Our goal was a band gap of 1.797 eV, within 0.010 eV, for GaCuSiO4 (Cc). The question was which biaxial strain in the (001) plane gave this, and we found out by calculation with HSE06+D4 in the unnamed code. All structures had been relaxed with PBE before we ran the calculations described here. We could only run calculations at -1.5, 0, +1.5 and +3 %, so we limited the search to these settings.

As a starting point we chose 0 %. The result was 1.733 eV. Too low. One run did not tell us the direction, so we made a second one at -1.5 % and got 1.654 eV. Using a linear estimate from the last two runs, we expected the target at about +1.2 %. The run at +1.5 %, the nearest available setting, gave 1.802 eV. That result fell within the tolerance of the target, and we ended the search after three runs.